**Identifying a crystal with a specified mean nearest-neighbour distance among crystals that contain lutetium**

This section searches 10 crystals that contain lutetium for a mean nearest-neighbour distance of 3.0405 Å, with a tolerance of 0.0400 Å. The mean nearest-neighbour distance of each candidate is computed in turn with VASP at the PBEsol level.

The table lists the mean atomic mass of the candidates, which is already available.

```
candidate    structure  mean atomic mass (u)
LuBSe3            R-3c                    85
LuRh3C           Pm-3m                    99
Lu2MgTa        Heusler                   139
LuTa2InO8           P2                    65
LuWO4             Cmmm                    70
LuTe           WC type                   151
Lu2VPO8          I-4m2                    47
LuAlGa2S6           R3                    53
Lu2ScAlO6       P4/mmm                    52
LuMg2      cubic Laves                    75
```

For crystals that contain lutetium, earlier results indicate that the mean nearest-neighbour distance is mostly larger when the mean atomic mass is higher. This rule guided the next choice.

Starting with LuAlGa2S6, the calculated mean nearest-neighbour distance is 2.3904 Å.

The result is too low, so a crystal with a higher mean atomic mass is chosen next: LuRh3C, with 99 u. It gives 2.2128 Å.

This result for LuRh3C does not follow the rule of thumb, as it is further from the target. Other factors besides mean atomic mass must matter. Because the result is too low, LuTe is calculated next, as its mean atomic mass of 151 u is higher. It gives 3.0138 Å.

Since the result agrees with 3.0405 Å, this crystal is the one that was looked for.